For Al2Ga6TeSe7 (P3m1), we ask which pressure gives a mean nearest-neighbour distance of 2.445 Å, with a tolerance of 0.003 Å, and answer it with PBE+D3(BJ) runs in GPAW 26.7.0. Runs can be performed at 0, 2, 4 and 8 GPa, but not at any intermediate setting.

Our first run is at 0 GPa and gives 2.483 Å.

Because pressure usually brings the atoms closer together, a value that is too high points toward 4 GPa. That run gives 2.445 Å. The result falls within the tolerance, and no further runs are needed.